At which biaxial strain in the (001) plane does the volume per atom of Ga3In5N8 (P-4) reach 13.89 Å³, within 0.01 Å³? PET-OMAD-S calculations in UPET answer this. The answer is limited to the computed settings, which are -0.5, 0, +0.5 and +1 %.

The search begins at 0 % with a result of 13.84 Å³. The last result is too low. As stretching a crystal usually gives it more volume, the next candidate is +0.5 %, whose run gives 13.89 Å³. The result lies within the tolerance, and the search stops here.